### Adjusting the density of W3MoS8 (Imm2) by biaxial strain in the (010) plane

At which biaxial strain in the (010) plane does W3MoS8 (Imm2) have a density of 7.076 g/cm³, within 0.020 g/cm³? Calculations with r2SCAN+rVV10 in VASP 6.6.1 provide the answer. We cannot choose the setting freely, because runs are possible only at -3, -2, -1 and 0 %.

A first calculation at 0 % yields 6.925 g/cm³. Our current result is too low. We know from physics that stretching a crystal usually lowers its density. This points to -2 % as the next setting, and the calculation gives 7.149 g/cm³.

A straight line through the last two runs reaches the target at about -1.3 %. The nearest setting available is -1 %, which gives 7.037 g/cm³. At this point the target of 7.076 g/cm³ is bracketed by the neighbouring settings -2 % and -1 %, yet both results still miss the tolerance. The closest result belongs to -1 %, namely 7.037 g/cm³. If we join the two results by a straight line, it crosses the target at about -1.3 %.